Tuning the lattice parameter b of InS (Pnnm) by share of S replaced by Se

The question is at which share of S replaced by Se the lattice parameter b of InS (Pnnm) reaches 10.74 Å, within 0.01 Å. Calculations with PET-MAD-S 1.6+D3(BJ) in UPET answer it. Runs are available only at 0, 25, 50, 75 and 100 %.

The first setting is 100 %. It gives 10.94 Å. The starting setting was the most extreme one available. Its value exceeded the target. Settings on the far side do not exist, so the search moved the other way. With 50 %, the value is 10.78 Å. The last change helped, but not enough. The next setting is 0 %. There the value is 10.65 Å. A straight line through the last two results meets the target near 35 %. The run at 25 % gives 10.72 Å. No available setting reaches 10.74 Å within the tolerance. The bracketing neighbours are 25 % and 50 %. The closest result is 10.72 Å, from 25 %. A straight line through both results crosses the target at roughly 33 %.